We want the biaxial strain in the (001) plane at which CuGe2N3 (Cmc2_1) has a volume per atom of 11.251 Å³, to within 0.020 Å³, and we find it with PBE calculations in GPAW 26.7.0. Only -2.4, -1.6, -0.8 and 0 % are available as settings for the runs.

We start at 0 % and get 11.661 Å³. With the current value too high, we can use a simple physical fact. Stretching a crystal usually gives it more volume. Following this, the search moves to -1.6 % and obtains 11.395 Å³.

Drawing a straight line through the last two results puts the target near -2.47 %. We take -2.4 %, the closest setting on offer, and get 11.262 Å³. That is close enough, and the search ends.